### Searching among crystals that contain barium for a prescribed formation energy

Which of 12 crystals that contain barium has a formation energy of -3.206 eV/atom, within 0.090 eV/atom? We calculate the formation energy one candidate at a time with WC in Quantum ESPRESSO. Earlier calculations give the volume per atom of each candidate:

| candidate | structure | volume per atom (Å³) |
|---|---|---|
| BaMg2AsP | P3m1 | 25.6 |
| Ba2NaReO6 | Fm-3m | 14.1 |
| Ba2ZrTiO6 | Fm-3m | 13.5 |
| BaTiO3 | cubic perovskite | 12.6 |
| CsBaI3 | Pnma | 48.3 |
| Ba6AsPN2 | Fm-3m | 30.6 |
| BaSrHfTiO6 | F-43m | 13.2 |
| BaSbClO2 | Cmcm | 20.5 |
| BaSrZrTiO6 | F-43m | 13.2 |
| K2BaGeO4 | I-4 | 20.1 |
| BaNaRePbO6 | F-43m | 13.7 |
| Ba2BiSbCl2O4 | Amm2 | 21.0 |

Earlier results for crystals that contain barium show that a larger volume per atom mostly goes with a higher formation energy, which guides the choice of candidates.

1. First, BaSbClO2 is calculated, yielding -2.136 eV/atom.
2. Too high: the next candidate needs a smaller volume per atom. BaTiO3, at 12.6 Å³, yields -3.213 eV/atom.

The search concludes with this crystal, which matches the target.